Finding a crystal with a target maximum zone-centre phonon frequency without LO shift among crystals of space group Amm2

The aim was to find, among 10 crystals of space group Amm2, a crystal whose maximum zone-centre phonon frequency without LO shift is 620.39 cm⁻¹ to within 10.00 cm⁻¹. Each candidate was calculated separately using PBEsol in VASP.

Listed here is the mean nearest-neighbour distance of each candidate, as obtained in earlier calculations.

| candidate | mean nearest-neighbour distance (Å) |
|---|---|
| KNbO3 | 2.078 |
| RbNbO3 | 2.081 |
| Nb2VCN2 | 2.163 |
| NaNbO3 | 2.016 |
| CsNbO3 | 2.065 |
| Ga3InAs4 | 2.475 |
| Ba2TiPbO6 | 2.128 |
| TaPb2PO6 | 1.894 |
| Ti3SiN2 | 2.083 |
| Zr3GeO8 | 1.965 |

For crystals of space group Amm2, previous results indicate that the mean nearest-neighbour distance and the maximum zone-centre phonon frequency without LO shift tend to move in opposite directions: where the mean nearest-neighbour distance is larger, the maximum zone-centre phonon frequency without LO shift is mostly lower. This informs the order of candidates.

The calculation for Zr3GeO8, the first candidate, gives 789.54 cm⁻¹. That is too high, so the next candidate should have a larger mean nearest-neighbour distance: Ba2TiPbO6, at 2.128 Å. It gave 681.73 cm⁻¹. Draw a straight line through the last two points. It reaches the target at a mean nearest-neighbour distance of roughly 2.221 Å. Nb2VCN2, at 2.163 Å, is the closest match left. It gives 616.16 cm⁻¹. The result agrees with 620.39 cm⁻¹, which identifies this crystal as the one sought.